# Finding a crystal with a given band gap among crystals that contain selenium

Among 12 crystals that contain selenium, we looked for one with a band gap of 0.72 eV, allowing 0.10 eV, and evaluated the candidates one by one with HSE12 in VASP 6.6.1. Before the calculations, the structures were relaxed with a different method, r2SCAN.

We already had the mean atomic mass of each candidate, listed here.

```
candidate            mean atomic mass (u)
In4CdP4Se (R3m)                        77
HgSe (wurtzite)                       140
Ag3PSe4 (Pmn2_1)                       84
Cu2HgSnSe4 (I-42m)                     95
AlCd2AgSe4 (Pmm2)                      84
Ga2TeSeS (Cc)                          76
Cu2HgSnSe2S2 (Fmm2)                    84
Cu2HgSnSe3S (Cm)                       89
AlGaTeSeS (Cc)                         67
Li2MgSiSe3S (Cm)                       42
AlCd2AgSe4 (Amm2)                      84
MgAu2SiSe3S (Cm)                       89
```

The choice is guided by earlier results for crystals that contain selenium, in which a higher mean atomic mass mostly came with a smaller band gap.

The search began with Ag3PSe4, with a result of 1.76 eV. Since the result is too high, we chose Cu2HgSnSe4, whose mean atomic mass is higher at 95 u, and obtained 0.60 eV. Since the result is too low, we chose Cu2HgSnSe3S, whose mean atomic mass is lower at 89 u, and obtained 0.73 eV. This lies within the tolerance around the target of 0.72 eV, so this crystal is the one sought, found after three runs.